The goal is a Fermi velocity of 2.44 ×10⁵ m/s, within 0.10 ×10⁵ m/s, and the candidates are 13 crystals of space group P3m1. Calculations with PBEsol in GPAW 26.7.0 are done for one candidate at a time. The following table gives the mean nearest-neighbour distance of the candidates, based on earlier calculations.

```
candidate  mean nearest-neighbour distance (Å)
SiPbSb2                                 2.7689
NiCuPt                                  2.5169
IrTeO                                   2.3347
NiCuRu2                                 2.5192
RhRu                                    2.6329
HfWSi                                   2.5514
HfWCN                                   2.2032
MnNiPt                                  2.5174
ZnCuO2                                  1.9423
AlNiRu                                  2.5053
Mn2PI                                   2.3990
Nb2CN                                   2.0125
CoAg                                    2.5290
```

In earlier results for crystals of space group P3m1, the mean nearest-neighbour distance and the Fermi velocity mostly rise together, so that a larger mean nearest-neighbour distance tends to mean a higher Fermi velocity. The candidates are picked with this in mind.

The first candidate is Mn2PI, and its Fermi velocity comes out at 2.27 ×10⁵ m/s. This is too low, so the next candidate has a larger mean nearest-neighbour distance: AlNiRu, whose mean nearest-neighbour distance is 2.5053 Å. It gives 2.40 ×10⁵ m/s. That value is close enough to 2.44 ×10⁵ m/s, so this crystal is the one sought, found after two runs.